### Locating a wanted mean nearest-neighbour distance among crystals that contain phosphorus

Which of 11 crystals that contain phosphorus has a mean nearest-neighbour distance of 1.7240 Å, within 0.0400 Å? The mean nearest-neighbour distance is calculated with PBEsol in SIESTA, one candidate at a time. The following table lists the candidates and their mean atomic masses, which are already known.

```
candidate,mean atomic mass (u)
Zn3P2 (Pn-3m),51.6
In4SbP2N (P-4m2),82.1
ScGaP2 (P-4m2),44.2
B2PN (P-4m2),16.7
Ba4Bi2PN (Amm2),126.5
Au3PS4 (Pmn2_1),93.8
Al3InP4 (P-43m),40.0
Al2B2P3N (Pm),22.8
Ga3InAsPN2 (Cm),57.2
BaZrPI (R3m),96.6
Ga2InP3 (P3m1),57.9
```

For crystals that contain phosphorus, earlier results indicate that the mean atomic mass and the mean nearest-neighbour distance tend to rise together: a higher mean atomic mass mostly means a larger mean nearest-neighbour distance. The choice of candidates follows this.

1. For the first candidate, Zn3P2, the calculated mean nearest-neighbour distance is 2.4581 Å.
2. This is above the target, and B2PN is chosen next for its lower mean atomic mass of 16.7 u. It yields 1.7327 Å.

The search ends here, as this crystal is the one that was looked for.